From a set of 10 crystals that contain lanthanum, a crystal with a mean nearest-neighbour distance of 2.4845 Å is sought, with a tolerance of 0.0400 Å. The mean nearest-neighbour distance is computed for one candidate at a time using PET-OMAD-S in UPET 0.3.1.

The known values of mean atomic mass for the candidates are given below.

```json
[
  {"candidate": "La2SnS2N2 (P-6m2)", "mean atomic mass (u)": 69.8},
  {"candidate": "LaS (rock salt)", "mean atomic mass (u)": 85.5},
  {"candidate": "LaPt5 (P6/mmm)", "mean atomic mass (u)": 185.7},
  {"candidate": "LaYAl2O6 (R32)", "mean atomic mass (u)": 37.8},
  {"candidate": "LaHg2 (P6/mmm)", "mean atomic mass (u)": 180.0},
  {"candidate": "LaSn3 (Cu3Au type)", "mean atomic mass (u)": 123.8},
  {"candidate": "LaPd2As2 (I4/mmm)", "mean atomic mass (u)": 100.3},
  {"candidate": "Rb3La2P3 (R-3m)", "mean atomic mass (u)": 78.4},
  {"candidate": "La4Sb3 (I-43d)", "mean atomic mass (u)": 131.6},
  {"candidate": "La2Pt2O7 (Fd-3m)", "mean atomic mass (u)": 70.9}
]
```

The selection of candidates is guided by earlier results for crystals that contain lanthanum, in which a higher mean atomic mass mostly goes with a larger mean nearest-neighbour distance.

LaS is taken as the first candidate. The calculated mean nearest-neighbour distance is 2.9120 Å.

Since the result exceeds the target, the next candidate should have a lower mean atomic mass. LaYAl2O6, at 37.8 u, is selected and yields 1.9899 Å.

A straight line through the last two results places the target at a mean atomic mass of about 63.4 u. Of the remaining candidates, La2SnS2N2 comes closest, at 69.8 u, and gives 2.4828 Å.

This is the crystal that was sought, and the search concludes here.